# Target volume per atom of Co5RhW2 (Amm2) by varying the biaxial strain in the (100) plane

Using VASP 6.6.1 and PBEsol, we sought the biaxial strain in the (100) plane at which the volume per atom of Co5RhW2 (Amm2) comes to 11.821 Å³, with a tolerance of 0.020 Å³. The calculations are limited to 0, +1, +2 and +3 %.

The run at 0 % comes first and gives 11.659 Å³. The current value is too low. Stretching a crystal usually gives it more volume, so +1 % is the next choice, and it gives 11.818 Å³. That is within tolerance, so no further run is needed. The search took two runs.